Among 12 films that contain silicon, we look for a work function of 4.7 eV, with a tolerance of 0.1 eV. The work function is calculated with PBEsol in the unnamed code, one crystal after another.

For each candidate the mean nearest-neighbour distance is already known from earlier calculations:

```
candidate          crystal structure                     film  mean nearest-neighbour distance (Å)
NbSiAs(100)                   P4/nmm                    7.0 Å                                 2.56
NiPtSiGe(100)                 Pmn2_1                    3.6 Å                                 2.36
NiPdSiGe(100)                 Pmn2_1                   10.3 Å                                 2.33
NiPdSi(010)                     Amm2                   22.5 Å                                 2.33
La2Sc4Pt9Si6(010)                  –  13 Å, La at the surface                                 2.53
Hf2TaSi2(100)                 P4/mbm                   13.6 Å                                 2.56
Ti2VSi2Ge(001)                     –    9 Å, V at the surface                                 2.50
Hf3Si2(101)                   P4/mbm                    4.8 Å                                 2.61
CoIrSiGe(100)                   P2_1                    4.6 Å                                 2.39
LiLaFe2Si2(100)                    –   8 Å, Li at the surface                                 2.36
ZrTi2TaSi4(100)                    –  10 Å, Ta at the surface                                 2.55
TiSiGe(010)                     Fdd2                    8.6 Å                                 2.54
```

For films that contain silicon, earlier results suggest that as the mean nearest-neighbour distance rises, the work function tends to fall. That helps in choosing which candidate to try. Our first choice is LiLaFe2Si2(100), with a result of 4.0 eV. Since the value is too low, we move to NiPdSiGe(100), which has a smaller mean nearest-neighbour distance (2.33 Å). The result is 4.7 eV. So this is the crystal that matches the target of 4.7 eV, and the search ends.